Out of 13 crystals that contain sulfur, the search looks for one with a volume per atom of 28.407 Å³ ± 0.400 Å³. Each candidate is calculated in turn with PET-MAD-S 1.6+D3(BJ) in UPET 0.3.1. The following table gives the known mean atomic mass for all candidates.

\begin{tabular}{lr}
\hline
candidate & mean atomic mass (u) \\
\hline
Sb4Se3S3 (P2/m) & 82 \\
Al2Cu2SeS3 (C2) & 45 \\
Sb4Te2Se3S (Pm) & 101 \\
Cd3Hg2SeS4 (I-4m2) & 95 \\
Hg4Te2SeS (Amm2) & 146 \\
SnS2 (P4\_2/nmc) & 61 \\
ZrHfSe2S2 (Cm) & 82 \\
TiSnS4 (P3m1) & 49 \\
Zn3Se2S (P3m1) & 64 \\
Zn5PbSe3S3 (Cm) & 72 \\
GaInS3 (Cm) & 56 \\
ZrSnSe2S2 (P3m1) & 72 \\
In4Te2SeS (P3m1) & 103 \\
\hline
\end{tabular}

The search draws on a tendency seen in earlier results for crystals that contain sulfur, where those with a higher mean atomic mass mostly also have a larger volume per atom. The first calculation, for Al2Cu2SeS3, yields 18.782 Å³. Too low, so the search moves to a higher mean atomic mass. In4Te2SeS, with 103 u, gives 31.415 Å³. The straight line through the two most recent results reaches the target at a mean atomic mass of about 89 u. Cd3Hg2SeS4, whose mean atomic mass of 95 u is nearest, yields 25.952 Å³. On a straight line through the last two points, the target corresponds to a mean atomic mass of approximately 99 u. The nearest remaining crystal, Sb4Te2Se3S (101 u), gives 28.394 Å³. Sb4Te2Se3S gives 28.394 Å³, which meets the target of 28.407 Å³, after four runs.